The question was which of these 8 films that contain aluminium has a band gap of 0.34 eV, give or take 0.08 eV. I ran the candidates one by one with PBEsol in Quantum ESPRESSO 7.5. Here is the mean nearest-neighbour distance of each candidate from earlier calculations.

```
candidate       crystal structure                     film  mean nearest-neighbour distance (Å)
AlIn2N3(110)                    –  11 Å, Al at the surface                               2.0074
Sc3Al2N5(100)                C2/m                    4.4 Å                               1.9471
GaAlN2(100)                 P-4m2                   14.1 Å                               1.8882
AlIn2As3(100)               I-4m2                    4.2 Å                               2.5061
Al2Pt(110)           antifluorite                   12.5 Å                               2.5181
AlInSbN(11-20)               P3m1                    9.7 Å                               2.1125
Al4C3(11-20)                 R-3m                    5.0 Å                               1.9530
Al3GaO6(11-20)                R-3                    4.8 Å                               1.7609
```

For films that contain aluminium, earlier results show a clear trend. A larger mean nearest-neighbour distance usually means a smaller band gap. So I picked candidates with that in mind.

The first run was for Al2Pt(110). It gave a band gap of 0.00 eV.

Too low. Next was AlInSbN(11-20), with a smaller mean nearest-neighbour distance of 2.1125 Å. The result was 0.00 eV.

That is too low, so I picked a crystal with a smaller mean nearest-neighbour distance: AlIn2N3(110), at 2.0074 Å. It gave 0.32 eV.

That matches 0.34 eV within the tolerance. This is the one. It took three runs.